Which of 12 point defects in crystals that contain carbon has a change in volume per atom of 4.676 %, within 0.200 %? Calculations with GFN1-xTB in tblite are run for one candidate at a time. For each candidate, earlier calculations provide the distance to the site's neighbours. They are summarised below.

| candidate | crystal structure | defect | mean distance to neighbours (Å) |
|---|---|---|---|
| SiC | Cmc2_1 | N-doped, +2% biaxial strain in the (11-20) plane, cell of 32 atoms | 1.95 |
| TiSi5C6 | P3m1 | Sb-doped, cell of 48 atoms | 2.10 |
| Si4PbC5 | P3m1 | N-doped, cell of 30 atoms | 1.97 |
| Si5Ge2SnC2 | R3m | 25% B | 2.14 |
| Ti4CN | I-4m2 | O-doped, cell of 30 atoms | 2.15 |
| Ti8CN3 | Cmmm | S-doped, cell of 24 atoms | 2.32 |
| Ti5CN4 | R-3m | 8.33% O | 2.18 |
| TiSi3C4 | P-4m2 | Hf-doped, cell of 32 atoms | 2.19 |
| Si4Ge3C | P-43m | Al-doped, cell of 32 atoms | 2.26 |
| Ti2CN | R-3m | 14.3% P | 2.33 |
| SiC2 | P3m1 | 6.25% Ga | 1.95 |
| Si5SnC6 | Pm | P-doped, cell of 24 atoms | 1.87 |

For point defects in crystals that contain carbon, those with a larger distance to the site's neighbours have mostly shown a larger change in volume per atom in earlier results. The choice of the next candidate follows this pattern.

The first candidate is Si5Ge2SnC2 with 25% B. Its change in volume per atom comes out as 1.532 %. The target lies above this value. The next crystal should have a larger distance to the site's neighbours, and Ti2CN with 14.3% P, at 2.33 Å, is chosen. Its result is 4.562 %. With this result the sought crystal is found. The search is complete.